Among 10 crystals that contain aluminium, we seek one whose effective electron mass is 0.414 mₑ within 0.020 mₑ, calculating candidates one by one with PBEsol in VASP. Values of the band gap, known from earlier calculations, are given for each candidate in the table below.

\begin{tabular}{lrr}
\hline
candidate & structure & band gap (eV) \\
\hline
KAlO2 & Fd-3m & 2.87 \\
LuScAlInO6 & R3 & 3.50 \\
YAl2InO6 & R3 & 3.37 \\
ScAlN2 & P-4m2 & 2.06 \\
AlF3 & ReO3 type & 7.56 \\
Al3B2As2P3 & R3m & 0.31 \\
LaScAl2O6 & I-42m & 3.06 \\
Al3In2SbAs4 & Cm & 0.65 \\
Y2AlGaO6 & P-6m2 & 2.94 \\
LiAl2AgTe4 & I-4 & 1.79 \\
\hline
\end{tabular}

Among crystals that contain aluminium, a larger band gap mostly goes with a larger effective electron mass, according to earlier results. The search uses this trend to pick the next candidate. First, LaScAl2O6 is calculated, giving an effective electron mass of 1.303 mₑ. The value is too high, which points to a smaller band gap. The next candidate, Al3B2As2P3 at 0.31 eV, gives 0.353 mₑ. Following a straight line through the two latest results, the target lies at a band gap near 0.49 eV, so Al3In2SbAs4 (0.65 eV), the nearest remaining candidate, is tried and gives 0.056 mₑ. Against the rule of thumb, the value for Al3In2SbAs4 is further from the target than before. The band gap is therefore not all that counts, and further candidates follow. Since the result falls short of the target, the next choice is KAlO2, whose band gap of 2.87 eV is larger. It yields 0.434 mₑ. This is the crystal sought, and the search ends.